In this part we want to find the share of Si replaced by Sn at which the volume per atom of Si3Ge3N8 (Pm) reaches 12.595 Å³, within 0.200 Å³. To answer this we ran calculations with PBE in VASP. The runs were limited to 0, 33.3, 66.7 and 100 %, so no other settings were available to us.

We started at 100 % and got 14.838 Å³. The value from the first run, at the extreme setting, was too high. With only one direction left to go, we moved on to 33.3 %. This run gave 12.629 Å³. That is within the tolerance, so the search stops here.